Which of the 8 crystals that contain zinc reaches a Young's modulus of 40.0 GPa, within 6.0 GPa? The candidates are calculated in turn with MACE-MPA-0, using MACE 0.3.16.

The table below lists the volume per atom of every candidate, taken from earlier calculations.

```
candidate,volume per atom (Å³)
Mg2ZnCdO4 (R-3m),10.7
ZnIn4CuO8 (F-43m),13.2
Zn2AlNi3 (P4/mmm),12.1
Mg2Zn3CdTe6 (P3m1),32.6
Na4ZnCdS4 (I222),23.4
Zn3HgSeS3 (P3m1),22.7
Mg9Zn2CdO12 (C2/m),10.1
Zn3Ni3Pb2 (Pmm2),17.3
```

The choice is guided by earlier results for crystals that contain zinc, which show that those with a larger volume per atom mostly have a lower Young's modulus.

Starting with Mg9Zn2CdO12, the Young's modulus is found to be 217.1 GPa. Too high. We move to a larger volume per atom and take Mg2Zn3CdTe6, whose volume per atom is 32.6 Å³. The result is 42.1 GPa. Since this is within the tolerance, this crystal is the one that was looked for.